**Searching crystals that contain arsenic for a desired band gap**

The question here is which of 10 crystals that contain arsenic has a band gap of 0.401 eV to within 0.030 eV. We calculate the band gap candidate by candidate with PBEsol, using GPAW. All structures were taken from an earlier relaxation with PBE. The mean atomic mass of each candidate is already available, as the following table shows.

\begin{tabular}{lr}
\hline
candidate & mean atomic mass (u) \\
\hline
NiAs (NiAs type) & 67 \\
TiAs (P6\_3/mmc) & 61 \\
AlGa4As5 (I-4) & 68 \\
AlInAsP (P-4m2) & 62 \\
B4BiSbAs2 (P-42m) & 65 \\
Al2In2AsP3 (Amm2) & 56 \\
In4SbAsP2 (P-42m) & 90 \\
AlInBiAs (R3m) & 106 \\
KNaSiAs2 (Ima2) & 48 \\
Al2InAs3 (P3m1) & 66 \\
\hline
\end{tabular}

Among crystals that contain arsenic, a higher mean atomic mass has mostly gone together with a smaller band gap in earlier results. This trend guides which candidate we try next. The search starts with Al2InAs3, which gives 0.578 eV. Since the value is too high, the next candidate should have a higher mean atomic mass. We chose AlGa4As5, with 68 u, and found 0.478 eV. Being above the target, this calls for a candidate with a higher mean atomic mass. In4SbAsP2, at 90 u, gives 0.000 eV. At this point the search ends without a match. Going by the results so far and the rule that guided the search, the crystal we are looking for should have a mean atomic mass between 68 u and 90 u, yet none of the untried candidates falls in that range. The closest we came was AlGa4As5, with 0.478 eV.